At which biaxial strain in the (010) plane does the mean nearest-neighbour distance of ZrTi3Si2Ge2 (Pm) come to 2.5696 Å, within 0.0020 Å? Calculations with MACE-MPA-0, performed in MACE, are used to answer this. Only the following settings can be evaluated: -1.6, -0.8, 0, +0.8 and +1.6 %.

The first run, at 0 %, gives 2.5553 Å.

At this stage the result is too low. It is known that stretching a crystal usually moves its atoms apart. The search therefore moves to +1.6 %, where the value is 2.5682 Å.

This satisfies the tolerance, and the search is concluded.